Goal: a volume per atom of 17.495 Å³ ± 0.030 Å³ for Al4NiHg (R-3m), by varying the biaxial strain in the (0001) plane. Calculations: MACE-MPA-0, MACE 0.3.16. The calculations can be run at -3, -2, -1 and 0 % and at no other setting.

The run at 0 % comes out at 17.701 Å³.

So far the value is too high, and stretching a crystal usually gives it more volume. This points to -1 %, giving 17.502 Å³.

This is within the tolerance of the target, so the search ends.